We search for the share of Na replaced by K that brings the Poisson's ratio of NaCl (rock salt) to 0.2738, with a tolerance of 0.0007. Each run uses PBEsol in Quantum ESPRESSO 7.5. Only the settings 0, 25, 50, 75 and 100 % are available for runs.

We start at 50 % and obtain 0.2687.

The result falls short of the target. A second run at 75 % is needed to see the trend, and it yields 0.2723.

The step helped but was too small. At 100 % the result is 0.2740.

The deviation from the target of 0.2738 is within the tolerance, so no further runs are needed.